## Picking a crystal from crystals that contain silver by its formation energy

Which of 14 crystals that contain silver had a formation energy of -0.359 eV/atom, within 0.070 eV/atom? To find out, we calculated the formation energy of one candidate at a time, using PBEsol in VASP 6.6.1. The table below lists the mean atomic mass of each candidate, which was already known before the search.

```
candidate                  mean atomic mass (u)
InAgAu2 (P3m1)                              154
LiBeAgS2 (I-4m2)                             38
AgNbO3 (cubic perovskite)                    50
AgI (wurtzite)                              117
AgPt3B (P6/mmm)                             141
InAg9AuSb (Pm)                              117
Ag2GePbS4 (Ama2)                             78
CoAg4 (I4/m)                                 98
K2InAgBr6 (Fm-3m)                            78
LiGaAgPt (F-43m)                             95
Ag4AsF (R-3m)                                88
InAgS2 (R-3m)                                72
GaCu2Ag (F-43m)                              76
AgSbF4 (Cmmm)                                51
```

Among crystals that contain silver, a higher mean atomic mass had mostly gone together with a higher formation energy in earlier results. This pattern helped us decide which candidate to try.

We started with K2InAgBr6. Its formation energy was -1.198 eV/atom. This was too low, so next we chose a crystal with a higher mean atomic mass: AgI, whose mean atomic mass is 117 u. It gave -0.354 eV/atom. That was close enough: AgI gave -0.354 eV/atom. We needed two runs to find it.